The biaxial strain in the (001) plane needed for a given minimum direct gap of ScGaIn4N6 (C2/m)

For ScGaIn4N6 (C2/m), the task is to find the biaxial strain in the (001) plane at which the minimum direct gap comes to 0.59 eV, give or take 0.01 eV. The runs were done with PBEsol in CP2K 2026.2. Since the calculations can only be done at -2.4, -1.6, -0.8 and 0 %, the question really comes down to which of these settings gets closest.

Starting at 0 %, the value is 0.41 eV. Starting at an extreme setting has a useful consequence here: the value was too low, so every remaining candidate lies on the same side. The next run used -1.6 % and returned 0.59 eV. This is close enough to the target of 0.59 eV, and the search ends after two runs.